We want to know at what biaxial strain in the (0001) plane the band gap of CsLi3S2 (P-3m1) comes to 4.45 eV, give or take 0.01 eV. To find out, we run G0W0@LDA in ABINIT. We did not relax the structures with the same method. They had already been relaxed with r2SCAN. You can pick from -2, -1, 0, +1 and +2 %, and no other settings are possible for the runs.

Our starting point is 0 %, with a result of 4.42 eV. The value is below the target, but from a single run we cannot tell the direction. A second run at +1 % gives 4.39 eV. Fitting a straight line to the last two points gives about -1.0 %. The closest setting we can use is -1 %, with a result of 4.43 eV. From the last two runs, a linear estimate puts the target at roughly -2.0 %. We run at -2 %, as close as we can get, and obtain 4.45 eV. That is close enough to 4.45 eV, and the search ends after four runs.